Find the biaxial strain in the (10-10) plane for which the density of Mg2Pt (P6_222) equals 6.850 g/cm³, within 0.020 g/cm³. The calculations use PET-OMat-S and run in UPET. The runs can be done at -2, -1, 0, +1 and +2 %. No other settings are possible.

At 0 %, the first calculation gives 7.042 g/cm³. The value so far is too high. We know that stretching a crystal usually lowers its density. So the next setting is +1 %, on the side this points to. It gives 6.952 g/cm³.

A linear estimate from the last two runs gives about +2.1 %. The nearest available setting is +2 %. There we get 6.862 g/cm³. This value is close enough to the target of 6.850 g/cm³. The search stops here.

Here are the runs from this exercise, listed in the order they were made.

| strain (%) | density (g/cm³) |
|---|---|
| 0 | 7.042 |
| 1 | 6.952 |
| 2 | 6.862 |